Which of 11 crystals that contain aluminium has a longitudinal speed of sound of 5.85 km/s, within 0.20 km/s? We calculate the longitudinal speed of sound for one candidate at a time, using SevenNet-l3i5 in SevenNet. The table below gives the known mean atomic mass of every candidate.

| candidate | structure | mean atomic mass (u) |
|---|---|---|
| NbAlO4 | P2_1/c | 30.65 |
| Al4P3N | P-43m | 26.86 |
| AlIn3Bi4 | P-43m | 150.92 |
| AlCoAgPt | P4mm | 97.22 |
| Al7Co4Rh3 | P3m1 | 52.38 |
| Al2BiP | R-3m | 73.48 |
| AlGa2In2Sb5 | P1 | 100.49 |
| AlGaCu2O4 | P-3m1 | 35.97 |
| Al3BiO6 | Cm | 38.59 |
| ZrAl3 | Cu3Au type | 43.04 |
| TiAlP2 | P-4m2 | 34.20 |

The choice was guided by earlier results for crystals that contain aluminium. In that group, those with a higher mean atomic mass mostly have a lower longitudinal speed of sound. We start with NbAlO4. The result is 8.78 km/s. That value is too high. We move to a higher mean atomic mass and take AlCoAgPt, whose mean atomic mass is 97.22 u. The result is 4.67 km/s. The last two results give a linear estimate of about 78.11 u for the mean atomic mass. Among those left, Al2BiP is nearest, at 73.48 u. It gives 4.18 km/s. Al2BiP did not behave as expected. Its result is further from the target. This shows that mean atomic mass is not the only factor. We keep searching. Since the result is too low, we look for a lower mean atomic mass. AlGaCu2O4 has 35.97 u. Its result is 6.71 km/s. From the last two results, a straight line suggests a mean atomic mass near 48.72 u. We take Al7Co4Rh3, whose mean atomic mass is 52.38 u. The result is 5.76 km/s. It meets the target within the tolerance. The search needed five runs to find this crystal.